Using MACE-MPA-0 in MACE, I searched for the biaxial strain in the (001) plane at which Ti2NbCo8Cu (Pmm2) has a density of 8.154 g/cm³, with a tolerance of 0.010 g/cm³. Because the available runs cover just -2, -1, 0, +1 and +2 %, the question can only be answered to the resolution of these settings.

A first run was made at 0 %, and the result is 8.093 g/cm³. It is known that stretching a crystal usually lowers its density. As the result up to this point was too low, this pointed towards −1 %, which gave 8.160 g/cm³. This lies close enough to the target of 8.154 g/cm³, and the search was therefore stopped after two runs.